## Searching arsenic-doped crystals that contain tin for a crystal with a wanted substitution energy

This search covers 11 arsenic-doped crystals that contain tin and targets a substitution energy of 0.26 eV within 0.06 eV. The substitution energy is calculated for each candidate in turn, with PBEsol in the unnamed plane-wave code. The table below lists the change in volume per atom for every candidate, taken from earlier calculations.

```
candidate,crystal structure,defect,change in volume (%)
CdAg2SnSe2S2,Fmm2,"As-doped, cell of 32 atoms",0.456
La3SnO3,C2/m,"As-doped, cell of 28 atoms",3.511
Si9Sn,R3m,"As-doped, cell of 40 atoms",-1.324
SiGe2Sn,P-4m2,"As-doped, cell of 32 atoms",0.604
In4Sn3Pb,I-42m,"As-doped, cell of 32 atoms",-1.673
Ge2Sn3,R-3m,"As-doped, cell of 30 atoms",0.556
IrSnSe,P2_1/c,"As-doped, cell of 36 atoms",-0.755
Si6Ge3Sn2C,P1,"As-doped, cell of 48 atoms",0.051
Ge3Sn2,Cm,"As-doped, cell of 30 atoms",0.890
Si3Ge6Sn,Cm,"As-doped, cell of 30 atoms",1.024
Si3Ge3Sn2,P3m1,"As-doped, cell of 32 atoms",0.257
```

In earlier results for arsenic-doped crystals that contain tin, candidates with a larger change in volume per atom were mostly those with a higher substitution energy. This informs which one we try next.

The first candidate is As-doped SiGe2Sn, with a substitution energy of 0.33 eV. The result is above the target. Next is As-doped Ge2Sn3, with a smaller change in volume per atom of 0.556 %, giving 0.24 eV. This is the crystal we were after, which completes the search.